We search 13 crystals of three elements for one whose mean nearest-neighbour distance equals 2.670 Å within 0.030 Å. Each candidate requires a calculation with r2SCAN, carried out in VASP 6.6.1. For all candidates, the mean atomic mass is known in advance:

| candidate | structure | mean atomic mass (u) |
|---|---|---|
| NiCu2Ag | I-4m2 | 73 |
| ScTaO4 | Cmc2_1 | 48 |
| AlCo2O4 | Imma | 30 |
| IrRuSi2 | P4/mmm | 87 |
| Si4SnC5 | Cm | 29 |
| Ni3SiSn3 | Cm | 80 |
| AlPt2Mo | Pmm2 | 128 |
| Ga3AsP2 | I-4m2 | 58 |
| La3TiO6 | P-62m | 56 |
| TaSbSe5 | I4mm | 100 |
| TlCoF3 | P4/mmm | 64 |
| PdPt3As8 | R-3 | 108 |
| TiNbN2 | I4_1/amd | 42 |

The choice is guided by earlier results for crystals of three elements, which show that those with a higher mean atomic mass mostly have a larger mean nearest-neighbour distance. The first candidate is TlCoF3, and its mean nearest-neighbour distance comes out as 2.220 Å. The value is below the target, which points to a higher mean atomic mass. Accordingly, PdPt3As8 (mean atomic mass 108 u) is calculated and gives 2.448 Å. The result falls short of the target. The next candidate therefore has a higher mean atomic mass: AlPt2Mo (128 u), which gives 2.691 Å. This agrees with the target of 2.670 Å within the tolerance, which identifies the crystal sought after three runs.